# Picking a crystal by its band gap: a look at crystals of three elements

Which of 13 crystals of three elements has a band gap of 1.189 eV, within 0.080 eV? To find out, we calculate the band gap with revPBE in GPAW, one candidate at a time. These calculations start from structures that had already been relaxed with another method, PBE.

The table below gives the mean atomic mass, which is known for all candidates:

| candidate | structure | mean atomic mass (u) |
|---|---|---|
| AlAgO2 | R-3m | 42 |
| TaNbC2 | R-3m | 74 |
| Mg2CdPb | Pmm2 | 92 |
| SrTiO3 | cubic perovskite | 37 |
| ZrCoP2 | P4/nmm | 53 |
| GaIn5As6 | Pm | 91 |
| Sc2InN3 | Immm | 41 |
| In2Se2S | P-6m2 | 84 |
| GaFe2Co | P4/mmm | 60 |
| Pb6Te5O | C2/m | 158 |
| MgSiO3 | C2/m | 20 |
| NaCrSe2 | R-3m | 58 |
| HgPtSe2 | C2/m | 138 |

Among crystals of three elements, a higher mean atomic mass has mostly gone together with a smaller band gap in earlier results. That helps decide which candidate to try.

1. SrTiO3 goes first, and its band gap comes out at 1.878 eV.
2. The result is above the target, so we turn to a crystal with a higher mean atomic mass, namely NaCrSe2 (58 u), which gives 0.831 eV.
3. Drawing a straight line through the last two points suggests a mean atomic mass of roughly 51 u. The nearest remaining candidate is ZrCoP2 (53 u), which gives 0.000 eV.
4. Contrary to the rule of thumb, ZrCoP2 takes us further from the target. The mean atomic mass is clearly not the whole story, but the search continues. Since the value falls short, we look for a lower mean atomic mass and choose Sc2InN3, with 41 u. Its result is 1.207 eV.

That matches the target of 1.189 eV, so this crystal is the one the search was after.